Which of 13 crystals of space group Pmm2 has a formation energy of −1.65 eV/atom, to within 0.10 eV/atom? Calculations with PBEsol in the unnamed code, one candidate at a time, answer this. Earlier calculations give the following mean nearest-neighbour distances for the candidates.

| candidate | mean nearest-neighbour distance (Å) |
|---|---|
| AlCuRh2 | 2.57 |
| InBAsP | 2.20 |
| Ba2VCoO6 | 2.02 |
| Hf2TiMoSi4 | 2.63 |
| HfTi2TaN4 | 2.15 |
| CuAg2Sn | 2.82 |
| CaMnBiBr | 2.77 |
| Hg4Te3S | 2.69 |
| Hf3NbO8 | 2.05 |
| Ba10Al10InSn | 3.15 |
| Sr2ScNbO6 | 2.09 |
| MnCd3Se4 | 2.56 |
| GaIn3Sb4 | 2.74 |

The choice is guided by earlier results for crystals of space group Pmm2, in which candidates with a larger mean nearest-neighbour distance mostly have a higher formation energy. The search begins with CuAg2Sn, giving 0.02 eV/atom. Too high, then, so we look for a smaller mean nearest-neighbour distance and pick InBAsP (2.20 Å). The result is 0.13 eV/atom. Contrary to the rule of thumb, InBAsP takes us further from the target. The mean nearest-neighbour distance evidently does not decide everything, and we carry on. Since the value is too high, a crystal with a smaller mean nearest-neighbour distance comes next. That is Ba2VCoO6, at 2.02 Å, and it yields −2.34 eV/atom. This is below the target, so we move to a crystal with a larger mean nearest-neighbour distance, namely HfTi2TaN4 (2.15 Å), which gives −1.67 eV/atom. The result meets the target of −1.65 eV/atom, so this is the crystal we wanted.